### Finding the thickness of a film with (010) faces that gives Zn2CdHgS4 (Cm) a chosen electron affinity

At which thickness of a film with (010) faces does the electron affinity of Zn2CdHgS4 (Cm) come to 4.21 eV, within 0.02 eV? We determine this with PBEsol in VASP 6.6.1. The available settings are 3.9, 5.9, 7.9 and 9.9 Å, and no others.

At 9.9 Å, the first run yields 4.27 eV. A first result above the target at the outermost setting leaves only one direction open. The search therefore turns to 7.9 Å and finds 4.22 eV. At 7.9 Å we reach 4.22 eV, close enough to 4.21 eV, so the search stops after two runs.